## Selecting from crystals that contain nitrogen by electronic permittivity

Using PBEsol in the unnamed code, we calculate the electronic permittivity of 15 crystals that contain nitrogen one at a time until we find one that reaches 5.47 within 0.20.

From earlier calculations we already know the band gap of each candidate, as listed in the following table.

```
candidate	structure	band gap (eV)
YSc2Ga2N5	R-3m	0.891
Ge2SiN4	I-42d	2.560
YAl2GaN4	Pm	2.061
Th2BrN2Cl	P2_1/m	2.314
TiGeN2O	Cc	2.594
HfGe5N8	I-4	1.443
GaIn3C6N12	R3	2.060
Sc3Ga2InN6	C2/m	1.581
Zn2GaPN4	I-4	2.430
Al2GaInN4	P-42m	1.883
Ge3N4	Fd-3m	2.120
Ge5SnN8	I-4	1.322
Sc3Al2N5	C2/m	0.495
Si5GeN8	I-4	3.561
BN	zinc blende	4.298
```

Our choice is guided by earlier results for crystals that contain nitrogen, in which a larger band gap mostly went along with a lower electronic permittivity.

Our first choice is YSc2Ga2N5, for which we obtain 9.42. This is too high, so a crystal with a larger band gap is chosen next: Si5GeN8, with a band gap of 3.561 eV. It gives 4.90. To raise the result, a candidate with a smaller band gap is selected: TiGeN2O (2.594 eV), giving 4.93. Since the value is too low, the search turns to a smaller band gap, choosing Th2BrN2Cl (2.314 eV). It gives 6.39. By a linear estimate from the last two results, the target should lie at a band gap of about 2.490 eV. The candidate left that comes nearest is Zn2GaPN4, with 2.430 eV, and its result is 5.57. That falls within the tolerance, so the search ends here with this crystal after five runs.